We look for the biaxial strain in the (001) plane at which MnBiS2Cl (C2/m) has a volume per atom of 22.410 Å³, within 0.040 Å³. The runs use PBEsol in SIESTA. The search is limited to 0, +1, +2 and +3 %. Runs at other settings are not possible.

First run: +1 %, giving 22.109 Å³. The value so far is too low. Since stretching a crystal usually gives it more volume, the next setting is +3 %. It gives 22.673 Å³.

A straight line through the last two runs reaches the target near +2.1 %. The closest available setting is +2 %, which gives 22.390 Å³. That matches 22.410 Å³ within the tolerance, and the search is done.